Task: among 12 crystals that contain magnesium, locate one whose mean nearest-neighbour distance lies within 0.040 Å of 2.020 Å. Each candidate gets its own PBEsol calculation in VASP.

We already have the mean atomic mass of each candidate, listed here:

```
candidate           mean atomic mass (u)
MgAgHgSn (F-43m)                     113
BaMgIrO4 (I4mm)                       60
Ba2MgCrO6 (P4/mmm)                    45
Mg2CdSnO4 (Imm2)                      43
Y2MgSb2 (P4/mbm)                      89
Sr2MgWO6 (P4/mcc)                     48
CaMg2SbAs (P-3m1)                     57
MgZn2InPt2 (Imm2)                    110
La2Mg3Cd5 (Amm2)                      91
MgSiN2 (R3m)                          20
Mg4PbSe2S3 (I4mm)                     56
Mg5Se4S (I-4m2)                       47
```

Among crystals that contain magnesium, a higher mean atomic mass mostly goes with a larger mean nearest-neighbour distance, according to earlier results. The search uses this to pick candidates.

1. First candidate: MgZn2InPt2. Its mean nearest-neighbour distance comes out at 2.672 Å.
2. Too high. We pick BaMgIrO4 with a lower mean atomic mass of 60 u and obtain 2.043 Å.

This is the crystal we want, and the search ends.